## Which of the crystals that contain lanthanum reaches a target minimum direct gap

We search 9 crystals that contain lanthanum for one with a minimum direct gap of 4.4 eV within 0.1 eV, calculating the minimum direct gap with AM05 in Quantum ESPRESSO for one candidate at a time.

The following table gives the formation energy of each candidate as obtained in earlier calculations.

| candidate | structure | formation energy (eV/atom) |
|---|---|---|
| LaAlO3 | P3m1 | −2.70 |
| La2YScO6 | P3m1 | −3.33 |
| LaScO3 | P3m1 | −3.30 |
| LaN | P6_3/mmc | −1.25 |
| La2YAlO6 | P3m1 | −2.99 |
| LaLuO3 | P3m1 | −3.44 |
| La2LuYO6 | P3m1 | −3.41 |
| LaNbO4 | P-4m2 | −2.78 |
| LaYO3 | P3m1 | −3.42 |

Among crystals that contain lanthanum, a higher formation energy mostly goes with a smaller minimum direct gap in earlier results. We use this trend to choose the next candidate.

Starting with La2YScO6, we find a minimum direct gap of 3.4 eV. This is too low, so we turn to a crystal with a lower formation energy: LaLuO3, with −3.44 eV/atom, gives 4.6 eV. To bring the value down, we select La2LuYO6, whose formation energy of −3.41 eV/atom is higher, and obtain 3.6 eV. Since the result is too low, the next candidate has a lower formation energy. For LaYO3 (−3.42 eV/atom), we obtain 4.4 eV. This crystal therefore matches the target of 4.4 eV, and the search stops after four runs.